**The elastic constant C44 of crystals of space group I4/mmm: a search for a given value**

The question was which of 9 crystals of space group I4/mmm had an elastic constant C44 of 35.82 GPa, within 4.00 GPa. The elastic constant C44 was calculated for one candidate at a time with r2SCAN+rVV10 in the unnamed code.

Earlier calculations had provided the volume per atom for every candidate. These values are given in the following table.

\begin{tabular}{lr}
\hline
candidate & volume per atom (Å³) \\
\hline
Si & 21.2 \\
TaNbAl2Pb4O12 & 12.1 \\
CsAuO & 26.0 \\
Ca4P2O & 21.4 \\
SrO2 & 13.7 \\
Sr4TaNbAl2O12 & 11.9 \\
Ca4Bi2O & 26.1 \\
Ca4As2O & 22.4 \\
Ca4Sb2O & 25.2 \\
\hline
\end{tabular}

In selecting candidates, I relied on the trend found earlier for crystals of space group I4/mmm: those with a larger volume per atom mostly showed a lower elastic constant C44.

The calculation for Si, the first candidate, gave 54.76 GPa. As the result lay above the target, Ca4Sb2O was taken next for its larger volume per atom of 25.2 Å³, and it gave 32.03 GPa. This crystal therefore matched the target of 35.82 GPa, and the search was complete after two runs.